Calculations with r2SCAN in the unnamed code were run on one candidate at a time to find which of 15 films with (11-20) faces that contain sulfur had an electron affinity of 3.808 eV, within 0.080 eV.

Earlier calculations had already given band gap for every candidate. These values are listed below.

| candidate | crystal structure | film | band gap (eV) |
|---|---|---|---|
| MgZnSeS(11-20) | P3m1 | 6.0 Å | 3.27 |
| Zn5Te3S2(11-20) | R3m | 4.1 Å | 3.09 |
| Sr4Ca6S5F10(11-20) | – | 10 Å, Sr at the surface | 3.22 |
| MgS2(11-20) | R-3m | 15.9 Å | 1.40 |
| ZnS(11-20) | wurtzite | 5.8 Å | 3.29 |
| Cd3Hg2Se2S3(11-20) | R3m | 4.3 Å | 1.91 |
| In2CS(11-20) | R3m | 11.5 Å | 0.53 |
| ZnAlPS(11-20) | R3m | 17.2 Å | 2.24 |
| CuSiAsS(11-20) | R3m | 7.5 Å | 0.65 |
| Mg2Zn2SeS3(11-20) | P3m1 | 5.9 Å | 3.18 |
| Sn2SeS(11-20) | R-3m | 4.2 Å | 1.51 |
| ScTlS2(11-20) | P6_3/mmc | 5.6 Å | 1.61 |
| Zn7Al7Sb2P5S7(11-20) | – | 13 Å, Sb at the surface | 1.91 |
| ZnBe3Te2S2(11-20) | R3m | 7.7 Å | 2.58 |
| CaCu2S2(11-20) | P-3m1 | 3.8 Å | 1.75 |

Candidates were picked using a trend seen in earlier results for films with (11-20) faces that contain sulfur, where those with a larger band gap mostly showed a smaller electron affinity.

ZnS(11-20) was calculated first and gave 3.171 eV. Being too low, the value called for a crystal with a smaller band gap. ZnBe3Te2S2(11-20), at 2.58 eV, was chosen and gave 3.167 eV. The result for ZnBe3Te2S2(11-20) moved away from the target, against the rule of thumb, so band gap was not all that counted. The search continued. Being too low, the value called for a crystal with a smaller band gap. Cd3Hg2Se2S3(11-20), at 1.91 eV, was chosen and gave 3.956 eV. The result was above the target, so the next candidate had a larger band gap. This was ZnAlPS(11-20) (2.24 eV), which gave 3.802 eV. The search ended with ZnAlPS(11-20), which gave 3.802 eV and met the target of 3.808 eV.